To find which of 10 sheets that contain hafnium came to an ionisation energy of 5.673 eV, within 0.030 eV, candidates were calculated singly in SIESTA with LDA. The crystal structures had been relaxed with PBE+D3(BJ) before these calculations.

The following table lists the band gap of every candidate, as obtained in earlier calculations.

```
candidate,form,band gap (eV)
HfSn2Se6,single layer,0.216
Hf2TiSnS8,single layer,0.494
HfS2,3 layers,0.924
Zr2HfTiS8,single layer,0.665
ZrHfSeS5,2 layers,0.604
ZrHf2Se6,4 layers,0.244
ZrHfSe4,2 layers,0.268
Hf4TiS10,single layer,0.544
HfSe2,"parallel, Se over Se",0.491
ZrHf4S10,2 layers,0.914
```

Earlier results for sheets that contain hafnium showed that those with a larger band gap mostly had a higher ionisation energy, and this guided the choice of candidates.

First, HfS2 was taken, giving an ionisation energy of 6.480 eV.

A candidate with a smaller band gap was needed because the result was too high. ZrHf2Se6, with 0.244 eV, gave 5.685 eV.

The search ended here, since this was the crystal that had been sought.